### Tuning the mean nearest-neighbour distance of MoP (WC type) by biaxial strain in the (0001) plane

The question is which biaxial strain in the (0001) plane brings the mean nearest-neighbour distance of MoP (WC type) to 2.473 Å, within 0.001 Å. Each run uses rSCAN in GPAW. Runs can be made at -1.2, 0, +1.2 and +2.4 % and at no other settings.

Run one: 0 %, with 2.453 Å.

It is known that stretching a crystal usually moves its atoms apart. With the current value too low, the next setting is +2.4 %, giving 2.473 Å. This is within tolerance of the target, 2.473 Å, and the search ends after two runs.